Question: at which biaxial strain in the (0001) plane does the in-plane stress of Si5GeSnC5 (R3) reach −9.55 GPa, within 0.90 GPa? Calculations with PBEsol in CP2K are used to answer it. Only the settings -2, -1, +1 and +2 % are accessible to the calculations.

The search starts at +1 %, which gives 4.21 GPa. The current value is too high. Since more stretching needs more tensile stress, the next run moves to −2 %, which gives −9.63 GPa. This meets the target of −9.55 GPa within the tolerance, and the search is complete after two runs.